We search 9 crystals of space group P-6m2 for a Fermi velocity of 3.123 ×10⁵ m/s, within 0.100 ×10⁵ m/s, calculating one candidate at a time with SCAN in GPAW. All structures here are relaxed beforehand with PBE. We already know the mean atomic mass of every candidate, as the table shows.

```json
[
  {"candidate": "CoBC", "mean atomic mass (u)": 27.3},
  {"candidate": "InAgPCl", "mean atomic mass (u)": 72.3},
  {"candidate": "V2SeS", "mean atomic mass (u)": 53.2},
  {"candidate": "LiInPCl", "mean atomic mass (u)": 47.0},
  {"candidate": "Fe2PI", "mean atomic mass (u)": 67.4},
  {"candidate": "MgPb3", "mean atomic mass (u)": 161.5},
  {"candidate": "Co2PI", "mean atomic mass (u)": 68.9},
  {"candidate": "TaNbC2", "mean atomic mass (u)": 74.5},
  {"candidate": "Nb2SeS", "mean atomic mass (u)": 74.2}
]
```

Earlier results on crystals of space group P-6m2 point to a trend: where the mean atomic mass is higher, the Fermi velocity is mostly higher. This trend guides the choice.

First we calculate LiInPCl, which gives a Fermi velocity of 2.293 ×10⁵ m/s. Too low. A higher mean atomic mass should help, so we try V2SeS (53.2 u) and get 3.176 ×10⁵ m/s. This is the crystal we are looking for, so the search stops here.